Selection among crystals of space group R3m that contain phosphorus by Fermi velocity

This section searches 9 crystals of space group R3m that contain phosphorus for a Fermi velocity of 7.528 ×10⁵ m/s within 0.200 ×10⁵ m/s, calculating one candidate after another with r2SCAN in VASP. The atomic positions and cell shapes come from an earlier relaxation with PBE.

Known mean atomic mass of the candidates:

| candidate | mean atomic mass (u) |
|---|---|
| MgGeBiP | 84.22 |
| LuYBiP | 125.96 |
| ZnSiSbP | 61.55 |
| MgRuP2 | 46.83 |
| Mn2PBr | 55.19 |
| LuAuPF | 105.48 |
| SnPbBiP | 141.47 |
| GePbBiP | 129.95 |
| ZnSiBiP | 83.35 |

Earlier results for crystals of space group R3m that contain phosphorus show that those with a higher mean atomic mass mostly have a higher Fermi velocity. This guides the choice of the next candidate. Starting with ZnSiBiP, the calculated Fermi velocity is 5.070 ×10⁵ m/s. Since the value lies below the target, LuYBiP is chosen for its higher mean atomic mass of 125.96 u. It yields 6.184 ×10⁵ m/s. Too low. Next: SnPbBiP, with a higher mean atomic mass (141.47 u). Result: 7.408 ×10⁵ m/s. With this result the crystal matches the target of 7.528 ×10⁵ m/s within the tolerance, and the search stops.